Among 10 crystals of three elements, one with a transverse speed of sound of 5.3 km/s within 0.1 km/s is the goal. We compute the transverse speed of sound candidate by candidate with MACE-MPA-0 in MACE 0.3.16.

Earlier calculations supply the mean nearest-neighbour distance for all candidates, and the table below lists them.

<table>
<tr><th>candidate</th><th>mean nearest-neighbour distance (Å)</th></tr>
<tr><td>ZrHfN2 (P4/nmm)</td><td>2.2406</td></tr>
<tr><td>Hf3NbN4 (Pmmm)</td><td>2.2236</td></tr>
<tr><td>Mg3Pd3P4 (P-43m)</td><td>2.4820</td></tr>
<tr><td>MnFePt6 (I4/mmm)</td><td>2.7735</td></tr>
<tr><td>Hg2TeSe (P3m1)</td><td>2.7630</td></tr>
<tr><td>Si14GeC (Pm)</td><td>2.2659</td></tr>
<tr><td>GeSiC2 (P3m1)</td><td>1.9353</td></tr>
<tr><td>ZrHf3N4 (C2/m)</td><td>2.2551</td></tr>
<tr><td>Ti5SnN8 (R-3m)</td><td>1.9908</td></tr>
<tr><td>CoNi2Ru (P3m1)</td><td>2.4953</td></tr>
</table>

Earlier results for crystals of three elements show that those with a larger mean nearest-neighbour distance mostly have a lower transverse speed of sound, and this guides the choice of the next candidate. A calculation for ZrHfN2, the first candidate, yields 3.5 km/s. Too low, so we pick a crystal with a smaller mean nearest-neighbour distance. The choice is GeSiC2, at 1.9353 Å, which gives 5.3 km/s. This crystal is the one the search looks for, so the search ends.